The question was which of 12 films that contain sulfur had an ionisation energy of 6.36 eV, within 0.06 eV. The ionisation energy was calculated with LDA in GPAW 26.7.0, one candidate at a time. Before these calculations, the structures had been relaxed with a different method, PBE.

Earlier calculations had already given the band gap for every candidate. These values are collected below.

```
candidate         crystal structure                     film  band gap (eV)
ZnBe3TeSe2S(010)                 Cm                    3.8 Å            1.7
Si5S8O2(110)                      –   10 Å, O at the surface            3.0
Al2CS(11-20)                    R3m                   13.8 Å            0.8
MgZnSeS(11-20)                 P3m1                    8.1 Å            2.4
CdHgTeS(11-20)                    –   8 Å, Te at the surface            0.7
CdHg2S3(11-20)                 P3m1                    6.3 Å            1.0
Si5Se2S8(110)                     –  10 Å, Se at the surface            2.0
ScInS3(010)                      Cm                    7.6 Å            1.3
Zn3TeSeS(010)                    Cm                    6.1 Å            1.9
CdZnS2(11-20)                  P3m1                    6.0 Å            2.0
ZnHg2SeS2(11-20)               P3m1                    6.2 Å            1.1
Si5Te2S8(110)                     –  10 Å, Te at the surface            1.6
```

In choosing among the candidates, use was made of earlier results for films that contain sulfur: those with a larger band gap had mostly shown a higher ionisation energy. Starting with Zn3TeSeS(010), the calculation gave 5.88 eV. The value lay below the target. The next candidate therefore had a larger band gap: MgZnSeS(11-20), with 2.4 eV, which gave 6.37 eV. This crystal was therefore the one sought, and the search ended after two runs.